At which biaxial strain in the (001) plane does SiO2 (C2) have an in-plane stress of -1.207 GPa, to within 0.200 GPa? Calculations with PBE in VASP 6.6.1 are used to answer this. At present, the calculations can be carried out at -2, -1, +1 and +2 % only.

The first run, at +1 %, gives 1.162 GPa.

So far the result is too high. It is known that more stretching needs more tensile stress. Following this, the search moves to -2 % and obtains -2.319 GPa.

Using a straight line through the two latest results gives about -1.0 %, and the run at -1 %, the nearest setting, gives -1.179 GPa.

With this result inside the tolerance, no further runs are needed.